Out of 10 crystals with the rock-salt structure, we want the one with an elastic constant C12 of 43.2 GPa, within 6.0 GPa. Candidates are calculated in turn with LDA, using CP2K.

The table shows the mean nearest-neighbour distance of every candidate, taken from earlier calculations.

| candidate | mean nearest-neighbour distance (Å) |
|---|---|
| LaP | 2.976 |
| NiSe | 2.427 |
| InS | 2.769 |
| SiC | 1.999 |
| SiGe | 2.572 |
| GaN | 2.102 |
| LaS | 2.894 |
| YBi | 3.081 |
| VB | 2.104 |
| YSb | 3.028 |

We can use what is known for crystals with the rock-salt structure. In earlier results, those with a larger mean nearest-neighbour distance mostly had a lower elastic constant C12, so that is how we pick.

First up is YBi, which gives 16.3 GPa. The result falls short, so we pick LaS, whose mean nearest-neighbour distance is smaller at 2.894 Å. We get 27.4 GPa. The linear estimate from the last two results is a mean nearest-neighbour distance of about 2.628 Å. Of those left, SiGe is nearest at 2.572 Å: 44.2 GPa. That matches the target 43.2 GPa within the tolerance, so this is the crystal we wanted.